### Minimum optical phonon frequency of W2Te3Se (P3m1) as a function of pressure

Exercise: at which pressure does the minimum optical phonon frequency of W2Te3Se (P3m1) reach 36.4 cm⁻¹, within 0.6 cm⁻¹? We answer this with PBE+D3(BJ) calculations in VASP. Consider only 0, 1.5, 3 and 4.5 GPa, since runs at any other setting are not possible here.

We begin at 0 GPa and obtain 28.2 cm⁻¹. At the outermost setting the value is too low. The remaining candidates all lie on one side, and the next is 3 GPa. This run gives 35.3 cm⁻¹. The change was in the right direction but insufficient. Continuing to 4.5 GPa gives 38.1 cm⁻¹. The search ends without a setting that meets the target 36.4 cm⁻¹. The results for the neighbouring settings 3 GPa and 4.5 GPa bracket it, yet both lie outside the tolerance. Setting 3 GPa comes closest, with 35.3 cm⁻¹. By linear interpolation, the target would be reached at about 3.6 GPa.